Locating a wanted band gap among crystals that contain oxygen

Among 11 crystals that contain oxygen, the search is for a crystal with a band gap of 4.402 eV, within 0.200 eV, and the candidates are taken one by one and calculated with PBE+D3 using SIESTA. The table below gives the mean nearest-neighbour distance of the candidates, taken from earlier calculations.

```
candidate         structure  mean nearest-neighbour distance (Å)
Si2GeO6                C222                                1.648
LaAlO3     cubic perovskite                                2.056
RbClO3                  R3m                                1.838
SnO2                 rutile                                2.096
Zn3CdO4                P3m1                                2.007
Cd4SiSnO8              P2/m                                2.063
Cd2SiO4                Pbam                                1.959
P2O5                   Fdd2                                1.532
SiCO4                C222_1                                1.440
MgSnO2                 P4mm                                2.086
SnO2               P4_2/mnm                                2.105
```

For crystals that contain oxygen, earlier results indicate that a larger mean nearest-neighbour distance mostly comes with a smaller band gap. This relation is used to direct the search.

The first crystal calculated is SnO2 (P4_2/mnm), which gives 0.172 eV.

Since this is too low, a crystal with a smaller mean nearest-neighbour distance is taken next: Si2GeO6, with a mean nearest-neighbour distance of 1.648 Å, which gives 4.344 eV.

With this result, the crystal in question is identified as the one that was sought, after two runs in total.